**Choosing from films that contain indium by work function**

I looked for a crystal among 10 films that contain indium with a work function of 5.23 eV within 0.03 eV, calculating one candidate at a time with PBE in VASP. Earlier calculations already give the mean nearest-neighbour distance of every candidate. They are listed below.

```
candidate       crystal structure                     film  mean nearest-neighbour distance (Å)
ZnIn2(101)                 I4/mcm                    8.7 Å                                2.878
In3NiAg(11-20)               P3m1                    7.0 Å                                2.719
In2Ag(101)                 I4/mcm                   11.2 Å                                2.923
InP(001)                        –  14 Å, In at the surface                                2.734
GaInN2(10-10)                R-3m                    3.7 Å                                2.043
InAg(100)                       –  12 Å, In at the surface                                2.966
La9Al2In(111)                   –   9 Å, Al at the surface                                3.383
InAuSn(110)                  I4mm                    4.7 Å                                2.953
ZrInCuBi(100)              P4/nmm                    4.2 Å                                2.757
GaInPt(110)          half-Heusler                    4.4 Å                                2.584
```

Earlier results for films that contain indium point to a rule that holds for most of them: a larger mean nearest-neighbour distance goes with a smaller work function. The candidates were picked on that basis.

The search begins with ZrInCuBi(100), whose work function is 4.36 eV. The result is below the target, so I took GaInN2(10-10), with a smaller mean nearest-neighbour distance of 2.043 Å. It gives 5.24 eV. This is the crystal in question. The search is finished after two runs.